Minimum direct gap of SnSiO4 (Cmmm) as a function of biaxial strain in the (010) plane

This section finds, by HSE06@PBE calculations in GPAW, the biaxial strain in the (010) plane at which the minimum direct gap of SnSiO4 (Cmmm) comes within 0.030 eV of 3.881 eV. The calculations used structures previously relaxed with PBEsol. Calculations are available only at -1, -0.5, 0, +0.5 and +1 %.

At +1 %, the calculation yields 3.767 eV. Run 1 was placed at a boundary setting and returned a value below the target. All remaining candidates lie on one side of it. The next run, at +0.5 %, returned 3.900 eV. The deviation from the target 3.881 eV is within the tolerance, so the search stops here.